This search goes through 13 crystals that contain indium to find one with a band gap of 2.2 eV within 0.1 eV. Candidates are calculated one by one using LAK in VASP 6.6.1. We did not relax the structures with the same method. They had already been relaxed with PBEsol.

We already know the mean atomic mass of all candidates. Here it is:

```
candidate,structure,mean atomic mass (u)
In3AsPN,P3m1,77.4
In2S3,P6_1,65.2
AlInSn4P2,P-6m2,84.8
YGaInN3,C2/m,52.6
NaInICl,P4/mmm,75.0
CsInO2,P6_3/mmc,69.9
In3Sb2As,I-4m2,110.5
Y3ScAl4In4N12,P3m1,43.6
Y2Sc2InN5,Cm,45.3
In2AgN,P4/mmm,87.9
GaInBP3,P3m1,48.0
AlGaIn6N8,P3m1,56.1
InSb2AsTe4Se2,Imm2,110.2
```

Among crystals that contain indium, a higher mean atomic mass mostly goes with a smaller band gap, according to earlier results. That helps us decide which candidate to try.

Our first candidate, In2AgN, gives a band gap of 0.0 eV. To bring the result up, we choose Y3ScAl4In4N12, whose mean atomic mass of 43.6 u is lower. Its result is 2.2 eV. This is the one we were looking for, found after two runs.